Using VASP 6.6.1 with revTPSS, we determined which pressure brings the band gap of KSbF6 (P4_2/mcm) to 5.48 eV, allowing a deviation of 0.01 eV. Structural relaxation had been carried out with PBEsol before the present calculations. Runs are available at 0, 2.5, 5 and 10 GPa and at no other settings.

We began at 0 GPa, which yields 5.43 eV. Since the first run was made at an extreme setting and the value obtained was too low, the remaining settings all lie on one side. Of these, 2.5 GPa is the next, and it gives 5.49 eV. This meets the target within the tolerance, and the search is therefore complete. Interpolated between the calculated settings, the exact value 5.48 eV lies at approximately 2.08 GPa.